### Finding the pressure at which AlGaIn2O6 (R3) reaches a target minimum direct gap

Calculations with GLLB-SC in GPAW 26.7.0 are used to locate the pressure at which AlGaIn2O6 (R3) has a minimum direct gap of 4.487 eV, within 0.020 eV. Structural relaxation preceded these calculations and was performed with PBEsol. Calculations are available only at 0, 3, 6, 9 and 12 GPa.

A first calculation at 3 GPa yields 4.423 eV.

The result lies below the target. To find out which way to move, a second run is made at 6 GPa, giving 4.524 eV. Between 3 GPa and 6 GPa no further setting is available, and neither of their results lies within the tolerance of the target value. The target, 4.487 eV, would be reached at about 4.9 GPa on a straight line between them. The closest result is that of 6 GPa, 4.524 eV.